This section determines the biaxial strain in the (0001) plane required for NiSb (NiAs type) to reach a mean nearest-neighbour distance of 2.6025 Å within 0.0004 Å. All runs were performed in VASP 6.6.1 at the PBE level. Of all conceivable settings, runs are possible only at -1.5, -0.75, 0, +0.75 and +1.5 %.

At 0 %, the first calculation yielded 2.6053 Å. Being above the target, this value calls for a second run to show which way to go. At +0.75 %, 2.6026 Å was obtained. With this result inside the tolerance, the search was concluded after two runs.